This search concerns 11 films with (010) faces, of which one with an electron affinity within 0.10 eV of 4.20 eV is to be found. Each candidate is evaluated separately in GPAW with PBE+D3(BJ). All structures were relaxed beforehand with PBE, and these geometries were kept for the present calculations. Values of band gap from earlier calculations are given for all candidates in the following table.

```
candidate         crystal structure    film  band gap (eV)
GeSnO4(010)                P2_12_12   7.7 Å           1.15
Ge2N2O(010)                  Cmc2_1   5.8 Å           1.61
SiGeN2O(010)                     Cc   5.7 Å           2.08
Cu2ICl(010)                  Pmc2_1   7.0 Å           1.66
SnSiO4(010)                    Cmmm  13.0 Å           1.29
Li2AgBr3(010)                  C2/m  18.0 Å           2.44
Hg3TeSe2(010)                  Imm2  13.6 Å           0.25
ZnSiN2(010)                  Pna2_1   9.5 Å           2.42
Ga3SbAsP(010)                    Cm   6.2 Å           0.30
NaBiS2(010)                    Fdd2   8.8 Å           1.22
BiSb3Te3Se3(010)                 Cm   8.3 Å           0.93
```

The choice of candidates is guided by earlier results for films with (010) faces, in which a larger band gap mostly goes with a smaller electron affinity.

1. The search begins with Cu2ICl(010), giving 2.72 eV.
2. To bring the value up, the next pick had a smaller band gap. It was Ga3SbAsP(010), whose band gap was 0.30 eV, and the result was 4.68 eV.
3. A straight line through the last two results put the target at a band gap of about 0.63 eV. Of the remaining candidates, BiSb3Te3Se3(010) came nearest (0.93 eV) and gave 3.75 eV.

The search was ended without a match. On the basis of the results so far and the rule that guided the search, the wanted crystal is expected to have a band gap between 0.30 eV and 0.93 eV, but none of the untried candidates falls in that range. The closest result was obtained for BiSb3Te3Se3(010), at 3.75 eV.